**The biaxial strain in the (100) plane required for a chosen density in W3Mo2N5 (Amm2)**

The problem is to find the biaxial strain in the (100) plane at which the density of W3Mo2N5 (Amm2) reaches 13.252 g/cm³, within 0.020 g/cm³. Calculations with PET-OMat-S in UPET 0.3.1 are used to answer it. The search is restricted to the settings at which runs can be performed, namely -0.8, 0, +0.8 and +1.6 %.

We begin at 0 %, which yields 13.136 g/cm³.

We know from physics that stretching a crystal usually lowers its density. With the present value too low, the appropriate next setting is -0.8 %, and the calculation there gives 13.246 g/cm³. This agrees with the target within the tolerance, and the search concludes.